## AlN (wurtzite): biaxial strain in the (0001) plane required for a target strain normal to the plane

For AlN (wurtzite), the biaxial strain in the (0001) plane giving a strain normal to the plane of 0.60 % within 0.06 % is located with PBE+D4 calculations in VASP 6.6.1. The accessible settings are limited to -1, -0.5, +0.5 and +1 %.

The first run, at +0.5 %, gives −0.29 %.

As a crystal that is stretched in a plane usually gets thinner across it and the result so far is too low, the search moves to −1 %, giving 0.56 %.

This meets the target within tolerance, which ends the search.